Matching a set band gap among crystals that contain indium

Using HSE06 in the unnamed plane-wave code, candidates from 11 crystals that contain indium are calculated one after another until one has a band gap of 1.12 eV, within 0.09 eV. All crystal structures had first been relaxed with r2SCAN. Already available for all candidates is the mean atomic mass:

| candidate | structure | mean atomic mass (u) |
|---|---|---|
| GaIn3N4 | P6_3mc | 59 |
| GaInO3 | R32 | 47 |
| Sc3AlInN5 | R3m | 35 |
| AlGa2InSb4 | P3m1 | 96 |
| InAg2Au | P4/mmm | 132 |
| Al2GaInSb4 | P-4m2 | 91 |
| GaIn6P7 | R3m | 70 |
| In2Au | P4/mmm | 142 |
| InAu3Sb2 | I4/mmm | 158 |
| Al2Ga2InP5 | Imm2 | 46 |
| LiInTe2 | P3m1 | 94 |

Earlier results for crystals that contain indium show that those with a higher mean atomic mass mostly have a smaller band gap. This guides the choice here. The search starts with Sc3AlInN5, which gives 1.99 eV. That is too high, so a crystal with a higher mean atomic mass is next: GaIn6P7, at 70 u. It gives 1.27 eV. The last two results, on a straight line, call for a mean atomic mass near 77 u. Al2GaInSb4 comes closest with 91 u and gives 1.13 eV. The result for Al2GaInSb4, 1.13 eV, is within tolerance. In all, three runs.